# Band gap across crystals that contain aluminium: locating a wanted value

Our target is a band gap of 1.4 eV, with a tolerance of 0.1 eV, somewhere among 11 crystals that contain aluminium. We calculate the candidates one by one with WC in SIESTA. The geometries used here come from an earlier relaxation with PBE.

We already have the mean atomic mass for all candidates, as listed here.

```json
[
  {"candidate": "AlInCdO4", "structure": "R3m", "mean atomic mass (u)": 45.46},
  {"candidate": "Sc2AlInN4", "structure": "P2/m", "mean atomic mass (u)": 35.97},
  {"candidate": "AlCoAg", "structure": "P3m1", "mean atomic mass (u)": 64.59},
  {"candidate": "Al2Ga3N5", "structure": "I-4m2", "mean atomic mass (u)": 33.32},
  {"candidate": "AlGaS3", "structure": "Cc", "mean atomic mass (u)": 38.58},
  {"candidate": "AlCo", "structure": "CsCl type", "mean atomic mass (u)": 42.96},
  {"candidate": "AlGaSbN", "structure": "Pmm2", "mean atomic mass (u)": 58.12},
  {"candidate": "LaAl2BiO6", "structure": "R32", "mean atomic mass (u)": 49.78},
  {"candidate": "Ga3AlN4", "structure": "C2/m", "mean atomic mass (u)": 36.52},
  {"candidate": "YAl3Ga2N6", "structure": "P3m1", "mean atomic mass (u)": 32.78},
  {"candidate": "Al2CoCuRu2", "structure": "Cmmm", "mean atomic mass (u)": 63.10}
]
```

For crystals that contain aluminium, earlier results suggest that the band gap is mostly smaller when the mean atomic mass is higher. The choice of candidates follows this trend. First up is AlCo, with a result of 0.0 eV. Since the value is too low, we pick YAl3Ga2N6, whose mean atomic mass is lower at 32.78 u. The calculation gives 2.1 eV. The linear estimate from the last two results is a mean atomic mass of about 36.17 u. We take Sc2AlInN4, the nearest candidate left with 35.97 u, and obtain 1.4 eV. Since this matches 1.4 eV within the tolerance, the search ends with this crystal.